Setting share of Ta replaced by Al to obtain a target lattice parameter a for TaC (rock salt)

This search looked for the share of Ta replaced by Al that brought the lattice parameter a of TaC (rock salt) to 4.455 Å, with a tolerance of 0.001 Å, using r2SCAN in the unnamed code. Runs were possible only at the following settings: 0, 3.7, 6.25 and 12.5 %.

The first run, at 12.5 %, gave 4.439 Å.

A value that was too low came from the first run, which had used the setting at the end of the range. The search therefore continued with 3.7 % on the only side left, and this run gave 4.455 Å.

This was within the tolerance of the target, and the search ended after two runs.